# Biaxial strain in the (100) plane needed to reach a target volume per atom for SiGe (C2/m)

Sought here is the biaxial strain in the (100) plane that gives SiGe (C2/m) a volume per atom of 23.28 Å³ within 0.05 Å³. The values come from GFN1-xTB in tblite 0.8.0. Runs are possible only at -1.5, -0.75, 0, +0.75 and +1.5 %.

First run: 0 %, giving 23.08 Å³. Next is +1.5 %, chosen because stretching a crystal usually gives it more volume and the value so far is too low. It gives 23.55 Å³. Drawing a straight line through the last two points puts the target near +0.64 %, so +0.75 % comes next and gives 23.31 Å³. This falls within the tolerance, so the search for 23.28 Å³ ends with three runs.